The search covers 11 crystals of space group P3m1. Target: a maximum zone-centre phonon frequency without LO shift of 201.3 cm⁻¹, within 30.0 cm⁻¹. Each candidate is calculated in turn, with r2SCAN in the unnamed code.

Known values of the volume per atom, from earlier calculations, are as follows:

```
candidate   volume per atom (Å³)
ZnCd3Se4                   27.29
AlIn2Sb2P                  29.94
Ge11Pb                     24.21
InBPN                      13.88
AlGa5As2P4                 21.38
MgCdSeS                    25.78
In3BN4                     13.29
AlGa2InAs4                 24.16
Si7SnC8                    11.00
HfAl2W3C2                  13.86
AgGaS2                     18.88
```

For crystals of space group P3m1, volume per atom and maximum zone-centre phonon frequency without LO shift tend to move in opposite directions. Earlier results show a larger volume per atom mostly paired with a lower maximum zone-centre phonon frequency without LO shift. This steers the choice. AgGaS2 is calculated first. It gives 367.2 cm⁻¹. That is too high. The next candidate has a larger volume per atom: AlGa5As2P4, at 21.38 Å³. It gives 462.4 cm⁻¹. The result for AlGa5As2P4 moved away from the target. This goes against the rule of thumb. The volume per atom alone does not decide the outcome. As the result was above the target, the next candidate needed a larger volume per atom. ZnCd3Se4, with 27.29 Å³, gave 220.8 cm⁻¹. This is the crystal sought. The search ends.